### A target electronic permittivity among crystals that contain phosphorus

This section searches 12 crystals that contain phosphorus for one with an electronic permittivity of 9.431, to within 0.300. Candidates are calculated one at a time with r2SCAN in the unnamed plane-wave code. The following table collects the minimum direct gap of every candidate, taken from earlier calculations.

```
candidate  structure  minimum direct gap (eV)
Be2SiSnP4        I-4                    1.546
GePN3           Amm2                    1.591
LiZnPS4          I-4                    3.503
Al5GaP6         Pmm2                    1.897
Ga3AsP2         P3m1                    1.715
CsPH2O4       P2_1/m                    6.089
CuPN2          I-42d                    2.381
RbPF6            R-3                    8.566
Al2GaP3         P3m1                    2.528
Al7GaP8           Pm                    2.190
Al2AsP         P-4m2                    1.818
Ca2PH3O6       P-62m                    2.064
```

For crystals that contain phosphorus, it is known from earlier results that the minimum direct gap and the electronic permittivity mostly move in opposite directions: those with a larger minimum direct gap tend to have a lower electronic permittivity. This served as a guide in choosing.

Starting with GePN3, the calculated electronic permittivity is 4.463.

This is too low, so a crystal with a smaller minimum direct gap is tried next: Be2SiSnP4, whose minimum direct gap is 1.546 eV. It gives 9.331.

This value meets the target within the tolerance, so this crystal is the one being looked for.